Using PBE in the unnamed code, I look for the pressure at which the lattice parameter a of TaSiC2 (P6_3mc) equals 3.196 Å, within 0.003 Å. Runs are available at 0, 3, 6, 9 and 12 GPa and at no other setting.

At 0 GPa, the first result is 3.211 Å. The value so far is too high. Since pressure usually shortens the lattice parameters, I know which side to search on, and I try 3 GPa next. It gives 3.195 Å. Close enough: the search finishes here, after two runs in total. An interpolation between the runs gives about 2.81 GPa for exactly 3.196 Å.